Calculations with PBEsol in SIESTA were used to determine at which biaxial strain in the (0001) plane the volume per atom of Al2O3 (R-3) comes to 9.07 Å³, within 0.03 Å³. Runs are available at -4.5, -3, -1.5 and 0 % and at no other settings, which means the setting in question can only be one of these.

The search begins at -4.5 %, where the result is 8.45 Å³. It is known that stretching a crystal usually gives it more volume. With the current value too low, this pointed the search toward -1.5 %, and the run there gave 8.86 Å³. A linear estimate from the last two results places the target near 0.0 %. The closest setting available is 0 %, where the value is 9.07 Å³. The result is within the tolerance of the target, which concludes the search.